### Determination of the pressure that sets the change in volume per atom of TiTaSi4 (F222)

This search looks for the pressure that gives TiTaSi4 (F222) a change in volume per atom of −2.5 %, allowing 0.3 %. All runs are done in VASP with PBE. The settings at which a run can be performed are 4, 8, 12 and 16 GPa, and no intermediate values are available.

At 12 GPa, the first calculation yields −6.3 %. This is below the target. One run does not show which direction raises the value, so a second run is made at 16 GPa. It gives −8.0 %.

The last two runs define a straight line that meets the target at about 3.1 GPa. At 4 GPa, the nearest setting available, the result is −2.3 %. That lies within the tolerance, so no further run is needed. Total: three runs.